Among 12 crystals of four elements, the workflow seeks one with an isotopically pure lattice thermal conductivity at 300 K within 2.00 W/(m K) of 75.93 W/(m K), calculating the isotopically pure lattice thermal conductivity at 300 K with PBEsol in VASP for one candidate at a time.

From earlier calculations, the candidates have the following values of Debye temperature:

```
candidate           elastic Debye temperature (K)
AlBSbAs (R3m)                                 405
CaCdC2O6 (R-3)                                432
CdAg2SiTe4 (I-42m)                            172
AlGa2InP4 (P-4m2)                             402
YScAl2N4 (R3m)                                798
Ba2ZnWO6 (Fm-3m)                              400
Al2InSbAs2 (I-4m2)                            290
BaCaLi2Bi2 (P-3m1)                            227
ScAlGa2N4 (P-42m)                             582
Al2GaBN4 (I-4)                                916
Li6PIO5 (F-43m)                               502
AlGa2P2N (Imm2)                               500
```

The choice is guided by earlier results for crystals of four elements: a higher Debye temperature there mostly comes with a higher isotopically pure lattice thermal conductivity at 300 K. Starting with BaCaLi2Bi2, the result is 2.24 W/(m K). The result lies below the target, so the search moves to a higher Debye temperature. Al2GaBN4, at 916 K, gives 75.08 W/(m K). This crystal is the one sought, and the search ends.